## How to set the biaxial strain in the (001) plane so that Al2Ni3 (P4/mmm) reaches a chosen mean nearest-neighbour distance

At what biaxial strain in the (001) plane does Al2Ni3 (P4/mmm) reach a mean nearest-neighbour distance of 2.4765 Å, to within 0.0006 Å? Calculations with PET-OMat-S in UPET can settle this. You can't pick an arbitrary value here. Runs are possible only at 0, +0.75, +1.5 and +2.25 %.

The first run, at 0 %, gives 2.4735 Å.

The value so far is too low. Since stretching a crystal usually moves its atoms apart, the next setting to try is +0.75 %, and that gives 2.4765 Å.

The result is within the tolerance around the target, which ends the search after two runs.